At which shear strain between [001] and [110] does the minimum optical phonon frequency of TiCoAs (half-Heusler) reach 255.60 cm⁻¹, give or take 0.40 cm⁻¹? Calculations with PBEsol in CP2K 2026.2 can answer that. Runs are possible at 0, +1.5, +3 and +4.5 %, and at no other settings.

To begin with, a run at +4.5 % gives 252.67 cm⁻¹. The opening run sat at one end of the range of settings, and its value was too low. With only one direction left to explore, we move to +3 %, which produces 255.66 cm⁻¹. That is within the tolerance, so the search ends here after two runs.